At which strain along [11-20] under uniaxial stress does the volume per atom of Si8GeC (R3m) come to 17.85 Å³, within 0.02 Å³? Calculations with PBEsol in VASP 6.6.1 give the answer. Calculations are available only at the following settings: -4.5, -3, -1.5 and 0 %.

The first run, at 0 %, gives 18.30 Å³. Given that the value is too high and that stretching a crystal usually gives it more volume, the appropriate next setting is -1.5 %. It yields 18.16 Å³. A straight line through the two latest points meets the target at roughly -4.8 %, so the next run is at the nearest available setting, -4.5 %. It yields 17.85 Å³. The result lies within the tolerance, and no further runs are needed.